At which pressure does the Fermi velocity of AlRu (CsCl type) reach 5.77 ×10⁵ m/s, within 0.02 ×10⁵ m/s? Calculations with PBE in GPAW 26.7.0 answer this. Sampling is restricted to 0, 3, 6 and 12 GPa, with nothing in between.

First run: 3 GPa, giving 5.51 ×10⁵ m/s.

With the value below target and no direction yet known, a run at 12 GPa follows and yields 5.76 ×10⁵ m/s. The target of 5.77 ×10⁵ m/s is met within the tolerance, and the search is complete after two runs.